Target: an effective hole mass of 0.539 mₑ for Sn2Se3S (P-3m1), within 0.005 mₑ. Variable: biaxial strain in the (0001) plane. Method: r2SCAN+D3(BJ) in VASP. The available settings are restricted to -1, -0.5, 0, +0.5 and +1 %.

At +1 %, the first calculation yields 0.872 mₑ. Because the starting setting lies at the edge of the range and its result is too high, the remaining settings all lie on one side. Of these, 0 % is run next and yields 0.583 mₑ. Continuing in the same direction, the next run is at -1 %. It gives 0.536 mₑ. With this result inside the tolerance of the target, the search is complete. Interpolated between the calculated points, exactly 0.539 mₑ lies at about -0.936 %.